**The biaxial strain in the (0001) plane at which Sc2GaInSe6 (R3) reaches the wanted density**

We looked for the biaxial strain in the (0001) plane that brings the density of Sc2GaInSe6 (R3) to 5.08 g/cm³, with a tolerance of 0.01 g/cm³, using r2SCAN in VASP. Only the settings 0, +1, +2 and +3 % were possible for the runs.

We started at +3 % and got 4.98 g/cm³. Since stretching a crystal usually lowers its density and our value was too low, it made sense to try +1 % next. That run gave 5.08 g/cm³. That lies within the tolerance of the target, so no more runs are needed.